For TiCrP (P-62m), the pressure that gives a volume per atom of 12.375 Å³, within 0.060 Å³, is sought with PET-MAD-S 1.6 calculations in UPET 0.3.1. Runs can be made at 0, 5, 10, 15 and 20 GPa and at no other settings.

The first run, at 0 GPa, gives 12.716 Å³. It is known that pressure lowers the volume per atom. With the current value too high, the next setting is 5 GPa, giving 12.380 Å³. The result lies within tolerance, and the search is complete after two runs.